Here the candidates are 10 crystals that contain calcium, and the target is a band gap of 4.58 eV within 0.20 eV. We compute it with PBE in VASP for one crystal at a time. The table below lists the formation energy for each candidate, taken from earlier calculations.

```
candidate,structure,formation energy (eV/atom)
Ca2ZrTiO6,I4/m,-3.20
CaLi3MnN3,R-3,-0.71
Ba3CaH8,Pm-3m,-0.46
Ca2ZrFeO6,Fm-3m,-2.56
CaZn5O6,P31m,-1.67
CaSi2,CdI2 type,-0.36
Ca2ZrPbO6,Fm-3m,-2.31
Ca6SbPCl6,P4/mmm,-1.96
SrCaBr2Cl2,R3m,-2.27
CaHfO2F2,R3m,-3.58
```

For crystals that contain calcium, earlier results suggest a simple rule: a higher formation energy usually means a smaller band gap. We let this rule steer the search.

The first candidate is Ca2ZrPbO6, and its band gap comes out as 2.66 eV. As the value falls short of the target, the next candidate is chosen with a lower formation energy. This is CaHfO2F2 (-3.58 eV/atom), which yields 4.53 eV. This is the crystal that meets the target of 4.58 eV, so the search is complete.